For KF (rock salt), I need the pressure that brings the elastic constant C44 to 7.93 GPa, within 0.50 GPa. The runs use PBEsol in Quantum ESPRESSO. I can only run the calculation at 0, 5, 10 and 15 GPa.

I start at 0 GPa. It gives 13.56 GPa. I started at one end of the available settings and the value was too high. Every remaining setting lies on one side. With 5 GPa the value is 10.62 GPa. The last two points, joined by a straight line, put the target near 9.6 GPa. Closest available: 10 GPa. It gives 7.59 GPa. That meets the target of 7.93 GPa, and I end the search.